Target: a band gap of 0.736 eV, within 0.040 eV, among 15 crystals that contain cadmium. Each candidate is calculated with PBE in Quantum ESPRESSO 7.5, one after the other. The following table lists the formation energy for each candidate, taken from earlier calculations.

```
candidate	structure	formation energy (eV/atom)
SrCd2Sb2	P-3m1	-0.5151
CdSn2S3	P-3m1	-0.4412
Cd2As2O7	C2/m	-1.1576
Cd2SiSnO6	R3	-1.5741
Zn5Cd3Se3S5	Cm	-0.6925
ZnCdSnO4	Pmma	-1.3856
Hf2CdAg	P4mm	-0.1212
CdGeN2	P3m1	0.3489
MnZnCd2S4	Cm	-0.6520
CdHg4Se5	I-4m2	-0.2798
In2Cd3GeO8	Cm	-1.3051
Cd3Hg3Se5S	P3m1	-0.3976
Cd3SiO	Pm-3m	0.0813
CaLi10Cd	P6/mmm	0.0427
CdPbSe2	R3m	-0.4919
```

In crystals that contain cadmium, the band gap is mostly smaller when the formation energy is higher, as earlier results show. The search uses this trend to pick candidates.

1. The first candidate is CdGeN2, with a band gap of 0.000 eV.
2. With the value too low, SrCd2Sb2 follows, with a lower formation energy of −0.5151 eV/atom. It yields 0.000 eV.
3. The result lies below the target. Next is ZnCdSnO4, whose formation energy of −1.3856 eV/atom is lower, and the calculation gives 0.409 eV.
4. To raise the result, the search moves to a lower formation energy, choosing Cd2SiSnO6 (−1.5741 eV/atom). Its result is 0.739 eV.

That is within the tolerance, which ends the search with this crystal.